Here I looked for the pressure that gives ZrTi2VSi4 (Pmmm) a lattice parameter b of 4.2884 Å, allowing a deviation of 0.0100 Å. All runs used r2SCAN in the unnamed code. Keep in mind that we can only run the calculations at 0, 3, 6 and 12 GPa, so the answer has to be one of those settings.

A first run at 0 GPa gives 4.3494 Å.

The current result is too high, and pressure usually shortens the lattice parameters. Putting those two together, the next setting to try was 3 GPa. It gave 4.2929 Å. This one is on target. With 3 GPa, the value comes out at 4.2929 Å, after two runs in total.